## Crystals with the fluorite structure screened by elastic constant C12

This experiment searches 13 crystals with the fluorite structure for an elastic constant C12 of 57 GPa, with a tolerance of 5 GPa. The elastic constant C12 of each candidate is obtained separately with PET-OMAD-S in UPET. Earlier calculations give the following values of mean nearest-neighbour distance for the candidates.

| candidate | mean nearest-neighbour distance (Å) |
|---|---|
| CdF2 | 2.33 |
| GeSn2 | 2.97 |
| VH2 | 1.80 |
| PdGe2 | 2.59 |
| ScH2 | 2.05 |
| BaH2 | 2.70 |
| IrSn2 | 2.74 |
| NbH2 | 1.96 |
| SrI2 | 3.42 |
| SrBr2 | 3.16 |
| NiGe2 | 2.45 |
| NiSi2 | 2.34 |
| NiCu2 | 2.34 |

Earlier work on crystals with the fluorite structure shows that a larger mean nearest-neighbour distance is mostly found together with a lower elastic constant C12, and this is used to direct the search.

1. The calculation of SrBr2, as first candidate, yields 15 GPa.
2. Below target. Next: IrSn2, smaller mean nearest-neighbour distance (2.74 Å). Result: 93 GPa.
3. Joining the two latest results by a straight line places the target near a mean nearest-neighbour distance of 2.93 Å. GeSn2, with 2.97 Å, is the nearest remaining candidate and yields 50 GPa.

No crystal was found to meet the target of 57 GPa. According to the rule governing the search and the values obtained so far, the required mean nearest-neighbour distance lies between 2.74 Å and 2.97 Å, and none of the untried candidates lies within that span. Closest recorded value: 50 GPa, for GeSn2.